## Finding the pressure that gives SrBi2O6 (P-31m) a chosen minimum direct gap

The pressure is adjusted until the minimum direct gap of SrBi2O6 (P-31m) lies within 0.01 eV of 4.36 eV. Each run uses DD-RSH-CAM as implemented in VASP 6.6.1. Before these calculations, all structures were relaxed with HSE06. The calculations are available only at the following settings: 0, 2.5, 5 and 7.5 GPa.

Starting at 0 GPa, the calculation returns 4.16 eV. The first run was made at an extreme setting. Its result was too low. This left only the settings on one side as candidates. The next choice was 5 GPa, which gave 4.32 eV. A larger step in the same direction is needed. The run at 7.5 GPa gives 4.36 eV. This result lies within the tolerance, so the search ends here.